One candidate at a time, the band gap of 10 crystals of four elements is calculated with r2SCAN in VASP 6.6.1 until one comes to 1.867 eV, within 0.200 eV.

From earlier calculations, the formation energy values are as follows.

| candidate | formation energy (eV/atom) |
|---|---|
| Mg3ZnCd2O6 (P1) | -2.1035 |
| Hf3WSi5Ge3 (P2) | -0.3244 |
| HfAlWC (P-6m2) | -0.4254 |
| Na4MnSN2 (P4/mmm) | -0.3760 |
| Ba3ZrHf2O9 (P4/mmm) | -3.7197 |
| MnPb3Te2Se2 (Pm) | -0.5768 |
| Sr2ZrSnO6 (I4/m) | -3.0899 |
| K2PdBr3Cl (Amm2) | -1.4911 |
| ZrHfSiC (Pmc2_1) | -0.4756 |
| WMoBiP3 (Cm) | -0.0904 |

Trend from earlier results, limited to crystals of four elements: higher formation energy, mostly smaller band gap. Candidates are picked accordingly.

The first candidate is Hf3WSi5Ge3, with a calculated band gap of 0.000 eV. To bring the value up, K2PdBr3Cl is taken next, with a lower formation energy of -1.4911 eV/atom. It gives 1.431 eV. A linear estimate from the last two results gives a formation energy of about -1.8466 eV/atom. The closest remaining candidate is Mg3ZnCd2O6 (-2.1035 eV/atom), which yields 1.819 eV. The target value 1.867 eV is met by this crystal, and the search stops.